## Reaching a target band gap in Al2O3 (R-3c) by varying the biaxial strain in the (0001) plane

Which biaxial strain in the (0001) plane gives Al2O3 (R-3c) a band gap of 7.443 eV, within 0.030 eV? We find out by calculation with r2SCAN in VASP. Runs are available only at -3, -2, -1 and 0 %.

The starting point is 0 %. There the value is 7.193 eV. The search starts at the edge of the range of settings. That first value is already too low. So every remaining candidate lies on one side. Next comes −1 %. The result is 7.423 eV. This meets the target within the tolerance. The search took two runs.